The aim here is to find the biaxial strain in the (010) plane that gives FeCoNiPt (Pmmm) a density of 13.131 g/cm³, within 0.010 g/cm³. I ran the calculations with EAM in LAMMPS. The available settings are -2.4, -1.2, 0, +1.2 and +2.4 %. No runs are possible between or beyond these values.

The first run, at 0 %, gave 13.044 g/cm³.
The value so far is too low. Since stretching a crystal usually lowers its density, I moved to −2.4 %, which gave 13.225 g/cm³.
Following a straight line through the last two runs leads to about −1.2 %. The nearest available setting, −1.2 %, gave 13.125 g/cm³.
Since this lies within the tolerance, no further runs were needed. The search took three runs in total.